### Tuning the lattice parameter a of Mg3Zn3Cd2S8 (Cmm2) through the share of Zn replaced by Be

To find the share of Zn replaced by Be at which Mg3Zn3Cd2S8 (Cmm2) attains a lattice parameter a of 7.66 Å, within 0.02 Å, we performed a series of PET-OMat-S calculations with UPET. Since runs are possible only at 0, 33.3, 66.7 and 100 %, the answer is restricted to these values.

An initial calculation at 66.7 % yields 7.78 Å. The value is above the target, but a single point cannot reveal which way to move, so a further calculation at 33.3 % was performed. It gives 7.90 Å.

As the last step went in the wrong direction, we turned to the other side and calculated at 100 %, which gives 7.66 Å. This value lies within the tolerance, so the search was complete after three runs.